The question addressed is which pressure gives Si7Ge3 (Imm2) a band gap of 0.319 eV to within 0.005 eV. The answer comes from a series of LDA calculations in CP2K. No runs can be made between the listed settings, which are 0, 2, 4 and 6 GPa.

The search begins at 0 GPa, where the calculation gives 0.388 eV. With the starting setting at the edge of what is available and its result above the target, the search can only proceed in one direction. It moves to 2 GPa, where the calculation returns 0.354 eV. Following a straight line through the previous two runs, the target should lie near 4.1 GPa. The nearest setting that can be used is 4 GPa, and it yields 0.321 eV. With this, the target of 0.319 eV is met within the tolerance, and no further runs are needed.